### Adjusting share of La replaced by Y to reach a target lattice parameter c in LaScO3 (Pnma)

This entry records a search for the share of La replaced by Y at which LaScO3 (Pnma) has a lattice parameter c of 5.530 Å, to within 0.010 Å. All runs use PBEsol in VASP. Only the settings 0, 25, 50, 75 and 100 % were available for the calculations.

At 100 %, the result was 5.395 Å. Because the first run was made at the extreme setting and its result was too low, the search can proceed in one direction only. The run at 75 % followed and gave 5.457 Å. A linear estimate from the last two results places the target near 46 %. The run at 50 %, the closest setting available, gave 5.525 Å. The result agrees with the target of 5.530 Å within the tolerance, so no further runs are needed. The search took three runs.